We have 11 crystals that contain ruthenium and want one with a density of states near the Fermi level of 0.530 states/eV per atom, give or take 0.020 states/eV per atom. Each candidate gets its own MS2 calculation in VASP 6.6.1. We take the structures as relaxed with r2SCAN and do not relax them again.

The search can draw on the mean atomic mass, known for all candidates and listed below.

| candidate | structure | mean atomic mass (u) |
|---|---|---|
| Sr2TiRuO6 | P4/mmm | 42.0 |
| Cu4Ru | R-3m | 71.1 |
| TiAl6Ru3 | Amm2 | 51.3 |
| Ti2CoRuSb2 | R3m | 83.2 |
| HfRu3N4 | C2/m | 67.2 |
| Al4CuRu | P4/mmm | 45.4 |
| TaCoIrRu | Pmmm | 133.3 |
| TiTaNb2Ru4 | Amm2 | 102.4 |
| Ru3SiGe4 | P3m1 | 77.7 |
| RuMoN2 | R-3m | 56.3 |
| Al4NiPt2Ru | Cmmm | 82.2 |

Among crystals that contain ruthenium, a higher mean atomic mass mostly goes with a higher density of states near the Fermi level, according to earlier results. The search uses this to pick its next candidate. We begin with TiAl6Ru3, which gives 0.369 states/eV per atom. Since the value lies below the target, we choose HfRu3N4 for its higher mean atomic mass, 67.2 u. Its result is 0.525 states/eV per atom. This crystal fits the target, and the search finishes after two runs.